Which of 9 crystals that contain ruthenium has a formation energy of -2.96 eV/atom, within 0.03 eV/atom? The formation energy is calculated with PBEsol in GPAW for one candidate at a time. The search can draw on the mean atomic mass of each candidate, already known and given in the table below.

| candidate | structure | mean atomic mass (u) |
|---|---|---|
| Ru2P | antifluorite | 78 |
| Al9AgIrRu | P4mm | 54 |
| NbAlAgRu | I-4m2 | 82 |
| La3Al2RuO9 | Cmmm | 48 |
| La4Mn3RuSi4 | Pmm2 | 78 |
| NbCoRuMo | Pmmm | 87 |
| GaFe2Ru | Heusler | 71 |
| TiAgIrRu | P3m1 | 112 |
| Al3NiCuRu | Amm2 | 51 |

For crystals that contain ruthenium, previous results indicate that the formation energy is mostly higher where the mean atomic mass is higher. The search uses this to select candidates.

First, La4Mn3RuSi4 is calculated. Its formation energy comes out as -0.57 eV/atom.

The result is too high. The next candidate therefore has a lower mean atomic mass: La3Al2RuO9, at 48 u, which gives -2.94 eV/atom.

La3Al2RuO9 meets the target with -2.94 eV/atom, after two runs.